Which of the crystals of space group Pm has the wanted effective hole mass?

We look for a crystal with an effective hole mass of 0.343 mₑ, within 0.080 mₑ. There are 10 crystals of space group Pm to choose from. Each candidate is calculated on its own, with PBEsol in Quantum ESPRESSO 7.5. Earlier calculations provide one more number per candidate, the band gap. See the table.

```
candidate,band gap (eV)
AlIn3N4,0.352
AlGaB4N6,2.624
TiCdH2O4,2.406
Zn3HgSe4,0.402
Ca12AsP3N4,1.071
TaSbO5,1.258
Ga3InN4,0.954
AlGa2BN4,2.903
NaLiLa2Sn4O12,2.276
ZnCd3Te2Se2,0.322
```

Which candidate comes next? For crystals of space group Pm, earlier results help. A larger band gap there mostly means a larger effective hole mass.

For AlIn3N4, the first candidate, the effective hole mass is 0.162 mₑ.

Too low. We move to a larger band gap and choose Zn3HgSe4, whose band gap is 0.402 eV. The result is 0.132 mₑ.

The rule of thumb fails for Zn3HgSe4. Its result moved away from the target. So the band gap alone does not decide it. We go on. Since the value falls short of the target, a crystal with a larger band gap is chosen next. This is Ga3InN4, at 0.954 eV, which gives 0.334 mₑ.

This is the crystal we were looking for.